The question is at which biaxial strain in the (0001) plane the density of Si2GeSn (P3m1) reaches 4.133 g/cm³, within 0.010 g/cm³. Calculations with PBE in CP2K 2026.2 answer it. Only the settings -2, -1, 0, +1 and +2 % are available for runs.

At −2 % the result is 4.233 g/cm³.

The value so far is too high. It is known that stretching a crystal usually lowers its density. The next setting is chosen on the side this points to. That setting is −1 %. It gives 4.163 g/cm³.

The trend is right but incomplete. The run at +1 %, further along, gives 4.023 g/cm³.

The target lies between the results at −1 % and +1 %. The next run is at 0 %, between the two. It gives 4.092 g/cm³.

Between −1 % and 0 % there is no further setting. Their results enclose the target of 4.133 g/cm³. Each misses the tolerance. The best available result is 4.163 g/cm³, from −1 %. Interpolating linearly gives about −0.6 % for the target.